## The volume per atom of La2RuBiO6 (R3) as a function of pressure

At which pressure does La2RuBiO6 (R3) reach a volume per atom of 13.768 Å³, within 0.040 Å³? We answer this with PBE calculations in VASP. Only the settings 2.5, 5, 7.5 and 10 GPa are available for runs.

The first run, at 5 GPa, gives 14.272 Å³. Next comes 10 GPa, chosen because pressure lowers the volume per atom and the value so far is too high. This run gives 13.788 Å³. Since this falls within the tolerance, no further run is needed.